At which strain along [1-100] under uniaxial stress does MgZnO2 (R-3m) reach a density of 5.108 g/cm³, within 0.006 g/cm³? We answer this with PBE calculations in SIESTA. The available settings are -2, -1, 0, +1 and +2 %, and runs are limited to these.

First, at 0 %: 5.080 g/cm³.

So far the result is too low. Given that stretching a crystal usually lowers its density, −1 % is the natural next step, and it gives 5.106 g/cm³. This lies within the tolerance of the target, so the search ends after two runs.